We calculate the minimum direct gap of 13 crystals that contain carbon with PBE+D3 in CP2K, one candidate at a time, until one comes within 0.2 eV of 5.6 eV. Earlier calculations give the volume per atom of all candidates, collected in the following table.

```
candidate	structure	volume per atom (Å³)
MgCdC2O6	R-3	10.77
GePbC2	P-4m2	15.03
Si4PbC5	R3m	11.91
CuCSN	R3m	16.97
MgCO3	R-3c	9.73
SiC	R3m	10.36
SnCO4	P2_1	11.70
CuTeCN	R3m	23.54
MgAl2C2	P-3m1	11.34
Ge2CO2	I-4m2	12.37
Al4C3	R-3m	11.38
SiC	zinc blende	10.36
CaMgC2O6	R-3	11.05
```

For crystals that contain carbon, earlier calculations suggest that as volume per atom rises, minimum direct gap tends to fall. The choice of the next candidate follows this trend.

1. First up is MgAl2C2. The calculation gives a minimum direct gap of 3.0 eV.
2. The result is below the target. Next is SiC (R3m), whose volume per atom is smaller at 10.36 Å³, and it comes out at 3.2 eV.
3. We need to go up, so we try MgCO3, whose volume per atom of 9.73 Å³ is smaller. The calculation gives 5.5 eV.

This crystal meets the target within the tolerance. The search took three runs in total.